## Films that contain aluminium screened for a target band gap

This entry records the search for a crystal, among 9 films that contain aluminium, with a band gap of 3.06 eV, within 0.10 eV. The band gap is calculated with PBEsol in VASP, one candidate at a time. Previous calculations give the following values of the mean nearest-neighbour distance for the candidates.

```
candidate         crystal structure                    film  mean nearest-neighbour distance (Å)
Al2B3SbN6(11-20)                  –  9 Å, Sb at the surface                                 1.61
TiAlCoNi(110)                  P4mm                   8.3 Å                                 2.42
Al2BAs3(010)                   Imm2                  17.1 Å                                 2.22
AlAs(110)               zinc blende                   6.1 Å                                 2.45
AlAgS2(110)                   I-42d                   8.0 Å                                 2.28
TiAlCoCu(110)                  P4mm                   9.9 Å                                 2.44
Li4TaAlO6(010)                 Amm2                   5.2 Å                                 1.85
TiAlNi2(110)                Heusler                   8.2 Å                                 2.44
AlGaSbP(11-20)                  R3m                   6.2 Å                                 2.43
```

Earlier results for films that contain aluminium show that those with a larger mean nearest-neighbour distance mostly have a smaller band gap. This trend guides the choice of the next candidate. The search begins with TiAlCoCu(110), for which the calculated band gap is 0.00 eV. Too low. The search turns to Li4TaAlO6(010), whose mean nearest-neighbour distance of 1.85 Å is smaller, and finds 3.15 eV. With this result inside the tolerance, the crystal sought has been found after two runs.